**Selecting from crystals that contain barium by maximum zone-centre phonon frequency without LO shift**

We now ask which of 9 crystals that contain barium has a maximum zone-centre phonon frequency without LO shift of 385.7 cm⁻¹, within 20.0 cm⁻¹, calculating the maximum zone-centre phonon frequency without LO shift for one candidate at a time with PBE in VASP 6.6.1. The table below gives the volume per atom of every candidate, taken from earlier calculations.

\begin{tabular}{lr}
\hline
candidate & volume per atom (Å³) \\
\hline
Ba2YNbO6 (Fm-3m) & 15.37 \\
BaReH9 (P6\_3/mmc) & 10.53 \\
Ba2SrO3 (P-3m1) & 20.58 \\
Ba2LaSbO6 (R-3) & 16.48 \\
Ba2I2O (Cmmm) & 36.52 \\
Ba2TaBiO6 (Pmm2) & 18.28 \\
BaHfAl2O6 (R32) & 11.17 \\
BaSrZr2O6 (Imm2) & 14.71 \\
BaSrMg4Sb4 (P-3m1) & 31.92 \\
\hline
\end{tabular}

Among crystals that contain barium, a larger volume per atom has mostly gone together with a lower maximum zone-centre phonon frequency without LO shift in earlier results. We use this trend to decide which candidate to try next. The search opens with BaHfAl2O6, whose calculated maximum zone-centre phonon frequency without LO shift is 728.8 cm⁻¹. As the last result is too high, we pick Ba2LaSbO6, whose volume per atom of 16.48 Å³ is larger, and find 679.6 cm⁻¹. This is too high, so a crystal with a larger volume per atom is chosen next: Ba2SrO3, with a volume per atom of 20.58 Å³. It gives 392.4 cm⁻¹. For Ba2SrO3 we obtain 392.4 cm⁻¹, which meets the target of 385.7 cm⁻¹, and we stop after three runs.